To find which of 14 crystals that contain hafnium reaches a band gap of 4.29 eV within 0.10 eV, the candidates are calculated one by one with PBEsol in Quantum ESPRESSO 7.5. All calculations start from structures relaxed earlier with r2SCAN. For all candidates, the known mean atomic mass is given in the following table.

```
candidate   structure  mean atomic mass (u)
Zr3HfSe2S6         C2                  66.9
Hf3NbSi8         C222                  71.1
Hf2Ta2NbC5       Imm2                  87.2
Zr3HfSe7S          C2                  86.4
ZrHf2TiN4        C2/m                  69.0
KYHf2O6        P4/mmm                  58.1
Hf3Ge3N8          P-6                  61.8
Hf3Nb5C5N3       Amm2                  68.9
HfMo3N4          P2/m                  65.3
Zr3HfSe8         C222                  90.3
Zr2HfTiO8          P1                  44.7
HfPbO3           I4/m                  86.7
ZrHfSiGeO8        I-4                  41.5
Y2Hf2O7         Fd-3m                  58.8
```

Earlier results for crystals that contain hafnium show that those with a higher mean atomic mass mostly have a smaller band gap. This guides the choice among the candidates. Starting with Zr3HfSe8, the calculation gives 0.00 eV. The result is too low, so the next candidate should have a lower mean atomic mass: Zr2HfTiO8, at 44.7 u, which gives 3.17 eV. Too low a result points to a lower mean atomic mass, and ZrHfSiGeO8, at 41.5 u, is calculated next, yielding 4.29 eV. With this result inside the tolerance, the search among crystals ends after three runs.